Which of the crystals of four elements has the wanted bulk modulus

Task: among 13 crystals of four elements, identify one whose bulk modulus is 46.45 GPa to within 9.00 GPa. The bulk modulus is obtained with MACE-MPA-0 calculations in MACE, one crystal at a time. From earlier calculations, the volumes per atom of the candidates are as follows.

```
candidate    structure  volume per atom (Å³)
SrNbAsO6          P312                 14.07
HfSiSn2O8         Pmmm                 11.55
TaCrWP3           P3m1                 14.03
NiPdRu6Si4          Pm                 13.00
VCo2NiSi2       Pmn2_1                 11.50
ScZr2Ru3P3        Amm2                 15.30
Al3Ga3As4N2       P3m1                 18.95
LiLaTi2O6       P4/mmm                 11.86
Cs8TeSeS2         C2/m                 50.58
Ba3CaSb2O       P4/mmm                 42.42
NbMnAlCo         F-43m                 13.29
Mg6TeSe4S         P3m1                 27.60
ZrTaNb2N4         P3m1                 11.11
```

In earlier results for crystals of four elements, the volume per atom and bulk modulus mostly move in opposite directions, a larger volume per atom going with a lower bulk modulus. This shapes the choice. First, ScZr2Ru3P3: 220.80 GPa. Above target, so the next candidate has a larger volume per atom. This is Ba3CaSb2O, at 42.42 Å³, giving 26.76 GPa. The result is too low, so a crystal with a smaller volume per atom comes next: Mg6TeSe4S, with a volume per atom of 27.60 Å³. It gives 45.69 GPa. That matches the target within the tolerance, and the search is complete after three runs.